We are looking for a crystal with an ionisation energy of 4.7 eV, within 0.1 eV, among 11 films with (100) faces. The ionisation energy of each candidate is calculated with WC in SIESTA, one by one. The atomic positions and cell shapes come from an earlier relaxation with PBE. We can start from earlier results, which give the following values of band gap for the candidates.

\begin{tabular}{lrrr}
\hline
candidate & crystal structure & film & band gap (eV) \\
\hline
Sr2TiSnO6(100) & I4/m & 5.7 Å & 2.987 \\
ZrHfO4(100) & P2\_1 & 5.1 Å & 3.412 \\
GaIn4Bi5(100) & I-4m2 & 4.8 Å & 0.631 \\
VMnO4(100) & Pmn2\_1 & 8.6 Å & 0.245 \\
Al2O3(100) & C2/m & 11.6 Å & 4.233 \\
VPO4(100) & I-4 & 7.9 Å & 0.372 \\
ZrO2(100) & P4\_2/nmc & 5.4 Å & 2.621 \\
Si2Ge2SnC(100) & Imm2 & 3.8 Å & 0.810 \\
AlCuH4(100) & Cmmm & 5.9 Å & 0.643 \\
HfO2(100) & P4\_2/nmc & 9.0 Å & 3.187 \\
Ga5Sb4As(100) & Imm2 & 6.5 Å & 0.196 \\
\hline
\end{tabular}

Earlier results for films with (100) faces offer a useful guide: those with a larger band gap mostly have a higher ionisation energy as well.

The first candidate is Al2O3(100), with an ionisation energy of 7.1 eV.

The result is above the target, so we turn to a crystal with a smaller band gap, namely AlCuH4(100) (0.643 eV), which gives 4.8 eV.

So this is the crystal we set out to find, and it took two runs to get there.